# Tuning the band gap of Mg3AsP (Cmme) through the biaxial strain in the (100) plane

The question here is at which biaxial strain in the (100) plane the band gap of Mg3AsP (Cmme) comes to 0.605 eV, to within 0.009 eV. Calculations with PBE in FLEUR are used to find it. Keep in mind that runs are possible at -3, -2, -1 and 0 % and at no other settings.

We start with 0 % and obtain 0.532 eV. Since the first run sat at an extreme setting and gave too low a value, only one direction is left to search. The next run used -2 %. It gave 0.688 eV.

A straight line through the last two runs reaches the target at about -0.9 %. The nearest setting available is -1 %, which gives 0.609 eV. This is within the tolerance, so the search ends here.